We require a crystal, from 11 point defects in crystals that contain selenium, whose change in volume per atom is 0.816 % (tolerance 0.090 %). Each candidate is calculated in turn with the unnamed plane-wave code at the PBE+D3(BJ) level. The distance to the site's neighbours of each candidate is known from earlier calculations and is listed below.

| candidate | crystal structure | defect | mean distance to neighbours (Å) |
|---|---|---|---|
| Hf4SeS7 | P3m1 | P-doped, cell of 36 atoms | 2.530 |
| ZrTiSe2S2 | P3m1 | 12.5% As | 2.609 |
| W2TeSe3 | P3m1 | P-doped, cell of 24 atoms | 2.423 |
| In4Te2SeS | P3m1 | 25% Bi, −3% biaxial strain in the (0001) plane | 3.008 |
| NbMo3Se8 | P-6m2 | Sc-doped, cell of 48 atoms | 2.619 |
| Ti2VSe2S4 | P3m1 | Sb-doped, cell of 36 atoms | 2.869 |
| Ta3NbSeS7 | P3m1 | Cl-doped, cell of 48 atoms | 2.562 |
| WMoSe2S2 | Pm | Ta-doped, cell of 24 atoms | 2.496 |
| VPtTe2Se2 | Pm | As-doped, cell of 24 atoms | 2.565 |
| W4SeS7 | P3m1 | Ta-doped, cell of 48 atoms | 2.434 |
| Zr2Hf3Se10 | P-3m1 | Te-doped, cell of 45 atoms | 2.870 |

Past results for point defects in crystals that contain selenium suggest that a larger distance to the site's neighbours mostly means a larger change in volume per atom, and this is used to guide the search.

The first candidate is Ta-doped W4SeS7, with a change in volume per atom of 0.131 %. This is below the target, so a crystal with a larger distance to the site's neighbours was chosen next: As-doped VPtTe2Se2, whose distance to the site's neighbours is 2.565 Å. It gives -0.056 %. The result for As-doped VPtTe2Se2 does not follow the trend with distance to the site's neighbours, so the distance to the site's neighbours is clearly not all that counts. Next comes Sc-doped NbMo3Se8, chosen for its larger distance to the site's neighbours of 2.619 Å because the last result was too low, and it yields 0.874 %. The result lies within tolerance of the target of 0.816 %, so the search closes with this crystal.